# The band gap of crystals that contain selenium and the search for a prescribed value

The following question is considered: which of 11 crystals that contain selenium has a band gap of 1.113 eV, within 0.050 eV? The band gap is obtained with PBE+D3(BJ) in GPAW, one candidate after another. Relaxation of the crystal structures had been carried out with PBEsol before the present calculations were made. The table below lists the known mean atomic mass of each candidate.

```json
[
  {"candidate": "ZnCdTeSe", "structure": "P3m1", "mean atomic mass (u)": 96.1},
  {"candidate": "Li4SeS", "structure": "P4/mmm", "mean atomic mass (u)": 23.1},
  {"candidate": "GaAgTeSe", "structure": "P3m1", "mean atomic mass (u)": 96.0},
  {"candidate": "AlGaAg2Se4", "structure": "I-4", "mean atomic mass (u)": 78.5},
  {"candidate": "ZnHgSe2", "structure": "P3m1", "mean atomic mass (u)": 106.0},
  {"candidate": "ZnCdTeSe", "structure": "R3m", "mean atomic mass (u)": 96.1},
  {"candidate": "Zn2Cd2TeSe3", "structure": "P3m1", "mean atomic mass (u)": 90.0},
  {"candidate": "Zn2Cd2Hg2Se3S3", "structure": "Pm", "mean atomic mass (u)": 90.8},
  {"candidate": "Zn3CdHg2Se6", "structure": "Cm", "mean atomic mass (u)": 98.6},
  {"candidate": "Hg2SeS", "structure": "Cc", "mean atomic mass (u)": 128.1},
  {"candidate": "ZnCd2SeS2", "structure": "Imm2", "mean atomic mass (u)": 72.2}
]
```

The selection makes use of the observation, from earlier results for crystals that contain selenium, that a higher mean atomic mass is mostly accompanied by a smaller band gap.

1. The calculation is first performed for Hg2SeS, yielding a band gap of 0.000 eV.
2. This result is too low, so a crystal with a lower mean atomic mass is taken next: Zn3CdHg2Se6, with a mean atomic mass of 98.6 u. It gives 0.261 eV.
3. To raise the result, a crystal with a lower mean atomic mass is required, and AlGaAg2Se4, with 78.5 u, is selected. It gives 0.750 eV.
4. A straight line through the last two points meets the target at a mean atomic mass of about 63.6 u. The candidate nearest to this among those left is ZnCd2SeS2 (72.2 u), which gives 1.148 eV.

This crystal is therefore the one that was sought, and the search ends.